SiGe (P2_1/m): finding the biaxial strain in the (001) plane that gives the wanted volume per atom

The task: find the biaxial strain in the (001) plane at which SiGe (P2_1/m) has a volume per atom of 22.248 Å³, within 0.040 Å³. We use CHGNet 0.3.0 in the chgnet package for each run. Pick from -2.4, -1.2, 0, +1.2 and +2.4 %. Those are the only settings we can run.

We start at −1.2 %. The result is 21.838 Å³. With the value too low, we look to what we know: stretching a crystal usually gives it more volume. This points to 0 %, which gives 22.051 Å³. Draw a straight line through the last two results. It hits the target near +1.1 %. We run at +1.2 %, the closest setting we have, and get 22.238 Å³. The search ends here, after three runs, since this result meets the target within the tolerance.

Below is a list of every run just described, kept in the order they were carried out.

```
strain (%)	volume per atom (Å³)
-1.2	21.838
0	22.051
1.2	22.238
```